### Screening of crystals that contain phosphorus for a target estimated Vickers hardness

The estimated Vickers hardness of 11 crystals that contain phosphorus is computed candidate by candidate at the r2SCAN+D3(BJ) level in GPAW until a value of 5.10 GPa within 0.30 GPa is obtained. Earlier calculations provide the bulk modulus of every candidate, and these values are collected below.

```
candidate          bulk modulus (GPa)
GaBP2 (P-4m2)                     123
BP (wurtzite)                     173
AlGa2P3 (I-4m2)                    93
InP (wurtzite)                     71
AlP (wurtzite)                     93
AlBP2 (R3m)                       111
InP (zinc blende)                  71
AlGaInP3 (P3m1)                    84
GaAlP2 (P-4m2)                     93
GaP (wurtzite)                     93
GaIn3P4 (Amm2)                     76
```

For crystals that contain phosphorus, it is known from earlier results that the estimated Vickers hardness is mostly higher where the bulk modulus is higher. This relation is applied when candidates are chosen. For AlGaInP3, chosen as the starting candidate, the estimated Vickers hardness is found to be 6.93 GPa. As the result is too high, GaIn3P4 is calculated next, its bulk modulus of 76 GPa being lower. It yields 5.82 GPa. A lower bulk modulus is sought next because the value is too high, and InP (wurtzite), with a bulk modulus of 71 GPa, gives 5.17 GPa. The target of 5.10 GPa is thus met by this crystal, and no further candidates were examined.